The question here is which biaxial strain in the (0001) plane gives CuAgCl2 (P3m1) a mean nearest-neighbour distance of 2.4146 Å, within 0.0020 Å, and we settled it with PBE calculations in VASP. Calculations are available only at -2.4, -1.2, 0, +1.2 and +2.4 %, so the answer is limited to these settings.

The first run, at 0 %, gives 2.3919 Å. It is known that stretching a crystal usually moves its atoms apart. As the value so far is too low, the search turned to +2.4 %, where the result was 2.4154 Å. This is within the tolerance, which ends the search after two runs.